Suppose a minimum direct gap of 0.636 eV is required, within 0.080 eV. Which of 13 crystals that contain gallium provides it? We calculate candidates one at a time, using the unnamed plane-wave code with r2SCAN+D4. For each candidate, the mean nearest-neighbour distance from earlier calculations is listed here.

```
candidate           mean nearest-neighbour distance (Å)
GaN (wurtzite)                                     1.94
GaS (P6_3/mmc)                                     2.33
GaAlP2 (I-42d)                                     2.36
AgGaS2 (I-42d)                                     2.34
GaIn2P3 (P3m1)                                     2.45
AlGa2AsP2 (P3m1)                                   2.37
GaAlAs2 (P-4m2)                                    2.45
GaS (Pnnm)                                         2.31
GaIn2As2P (Cm)                                     2.46
MgGaInO4 (Imma)                                    2.02
Ga5AsP3N (Imm2)                                    2.26
Ga3InAs4 (P-43m)                                   2.48
GaSb (zinc blende)                                 2.64
```

Since earlier results for crystals that contain gallium show that a larger mean nearest-neighbour distance mostly comes with a smaller minimum direct gap, the mean nearest-neighbour distance serves as a guide.

For GaN, the first candidate, the result is 2.422 eV. To bring the value down, GaAlP2 is calculated (mean nearest-neighbour distance 2.36 Å, larger): 1.894 eV. Too high, then. Next is GaSb, whose mean nearest-neighbour distance of 2.64 Å is larger, and it yields 0.516 eV. To bring the value up, the next candidate has a smaller mean nearest-neighbour distance: Ga3InAs4 (2.48 Å). It returns 0.640 eV. With this crystal the search ends after four runs.